# Picking one of the crystals of space group P-43m by its bulk modulus

The target is a bulk modulus of 182 GPa, with a tolerance of 8 GPa. There are 12 crystals of space group P-43m to choose from. We calculate them one at a time, with SevenNet-l3i5 in SevenNet 0.13.0. We already know the mean nearest-neighbour distance for every candidate from earlier calculations. Here they are.

```
candidate   mean nearest-neighbour distance (Å)
Si7C                                      2.122
AlB3P4                                    2.005
B4PN3                                     1.640
Zr3SiC4                                   2.066
V4Co4SiGe3                                2.381
AlIn3N4                                   2.023
V4Co4Si3Ge                                2.360
Rb4MoS4                                   2.797
V4Fe4Bi3As                                2.486
Na3NbS4                                   2.501
Zn3CdO4                                   2.041
Y4NiPt3Sb4                                2.807
```

The mean nearest-neighbour distance is a good guide here. For crystals of space group P-43m, earlier results show that a larger mean nearest-neighbour distance mostly means a lower bulk modulus. We choose candidates with this in mind.

1. Let us begin with Rb4MoS4. Its bulk modulus is 8 GPa.
2. The result is below what we want. We turn to Si7C, which has a smaller mean nearest-neighbour distance of 2.122 Å. Its calculation gives 106 GPa.
3. The value lies below the target. The next candidate should have a smaller mean nearest-neighbour distance. AlB3P4 has 2.005 Å, and it gives 187 GPa.

This crystal fits. The search is over.